This section determines, by calculation with PBE in the unnamed plane-wave code, the share of Zn replaced by Ga that gives ZnSiAs2 (R3m) a distance to the site's neighbours of 2.439 Å to within 0.002 Å. At settings other than 0, 7.69, 14.29 and 25 %, no runs could be done.

The first run, at 25 %, gives 2.487 Å. The value from the first run is too high, and that run used the extreme setting. Accordingly, the search continues on the one remaining side with 14.29 %, which gives 2.467 Å. The last step went in the right direction but not far enough. The next run is at 7.69 %, further along, and gives 2.466 Å. Since the result moved toward the target without reaching it, the next run is made further on, at 0 %. It yields 2.438 Å. At 0 % the value is 2.438 Å, which satisfies the target. In all, four runs were required.